### Pressure needed for a given mean nearest-neighbour distance of Hf2WMo3N6 (P3m1)

This search looks for the pressure at which Hf2WMo3N6 (P3m1) has a mean nearest-neighbour distance of 2.1764 Å, within 0.0006 Å. Each run uses PBEsol in VASP 6.6.1. Runs are available only at 0, 1.5, 3, 4.5 and 6 GPa.

The first setting is 0 GPa. It gives 2.1885 Å. The last result was too high. The next setting was chosen on the side indicated by a known effect. That effect is that pressure usually brings the atoms closer together. With 3 GPa, the value is 2.1824 Å.

The last two runs, joined by a straight line, point to about 6.0 GPa. The next run is at 6 GPa, the nearest setting. It gives 2.1766 Å. The target of 2.1764 Å is reached within the tolerance. The search ends here after three runs.